Finding the biaxial strain in the (0001) plane at which Mg2SiGeO6 (R3) reaches a given minimum direct gap

For Mg2SiGeO6 (R3), the biaxial strain in the (0001) plane was sought at which the minimum direct gap equalled 4.798 eV to within 0.020 eV. The runs used PBE in CP2K 2026.2. These calculations started from structures that had already been relaxed with PBEsol. The workflow allowed runs at -0.5, 0, +0.5 and +1 % and at no other settings.

Starting at +1 %, the calculated value was 4.467 eV.

A value that was too low came from the first run, which had used the setting at the end of the range. The search therefore continued with 0 % on the only side left, and this run gave 4.765 eV.

Since the last step had not gone far enough, the next run went on to -0.5 %. It gave 4.849 eV.

No setting satisfied the tolerance. The results for the neighbouring settings -0.5 % and 0 % enclosed the target of 4.798 eV, and the closer one was for 0 %, at 4.765 eV. A straight line through both results crossed the target at about -0.20 %.

All runs were recorded in the following table in the sequence in which they were made.

| strain (%) | minimum direct gap (eV) |
|---|---|
| 1 | 4.467 |
| 0 | 4.765 |
| -0.5 | 4.849 |